The aim was to find which of 8 crystals of four elements had a bulk modulus of 58.0 GPa, within 6.0 GPa. The bulk modulus was calculated with PET-MAD-S 1.6+D3(BJ) in UPET 0.3.1, one candidate at a time.

Before the search, the volume per atom of each candidate was known from earlier calculations. The values were these.

| candidate | volume per atom (Å³) |
|---|---|
| YSc2Al2N5 (R3m) | 10.567 |
| YSc2AlN4 (P2/m) | 11.419 |
| Al2InP2N (P3m1) | 18.372 |
| GeSnSe3S (Pm) | 23.645 |
| Al2B3As2P3 (Cm) | 15.340 |
| CdAg2SnTe4 (I-42m) | 33.382 |
| AlGa2InSe4 (P3m1) | 25.544 |
| In3SbAsP (Imm2) | 29.067 |

In earlier results for crystals of four elements, those with a larger volume per atom had mostly shown a lower bulk modulus. The candidates were selected on this basis.

The first candidate was YSc2Al2N5, with a bulk modulus of 208.1 GPa. This was too high, so a crystal with a larger volume per atom came next: In3SbAsP, with 29.067 Å³. It gave 55.6 GPa. This crystal was the one sought, and no further candidates were examined.